Using revPBE in SIESTA, runs at several settings of the pressure are made until the density of ScAlO3 (R32) lies within 0.01 g/cm³ of 3.85 g/cm³. The available settings are limited to 0, 2, 4 and 8 GPa.

At 8 GPa, the first run yields 3.96 g/cm³. Given that pressure raises the density and that the present value is too high, the next run uses 2 GPa. Its result is 3.85 g/cm³. At 2 GPa, with 3.85 g/cm³, the result lies within the tolerance, and the search ends after two runs.